Among 11 crystals that contain indium, we look for one with a minimum direct gap of 4.72 eV, to within 0.10 eV. Candidates are calculated one after another with PBE0@PBE in GPAW. The geometries come from an earlier relaxation with PBEsol.

Known in advance for every candidate: the mean atomic mass.

| candidate | structure | mean atomic mass (u) |
|---|---|---|
| Ga3InO6 | Pc | 42.00 |
| AlGa4InAs6 | Cm | 72.52 |
| AlGaIn2O6 | R3 | 42.23 |
| AlGaInN3 | P3m1 | 42.26 |
| Al3Ga2InP6 | Cm | 43.42 |
| AlIn3As4 | Pmm2 | 83.89 |
| RbCaInP2 | P-4m2 | 60.46 |
| LiIn2AgSe4 | I-4 | 82.54 |
| Ga5InN6 | Cm | 45.62 |
| Al3Ga2InSb6 | Cm | 88.81 |
| Al2InAsP2 | I-4m2 | 50.94 |

Within crystals that contain indium, earlier results show that candidates with a higher mean atomic mass mostly have a smaller minimum direct gap. The next candidate is chosen accordingly.

1. We start with Al3Ga2InSb6. The result is 1.87 eV.
2. Since the value is below the target, we move to a lower mean atomic mass and take AlGaIn2O6, whose mean atomic mass is 42.23 u. The result is 4.66 eV.

The tolerance is met, and the search ends with this crystal.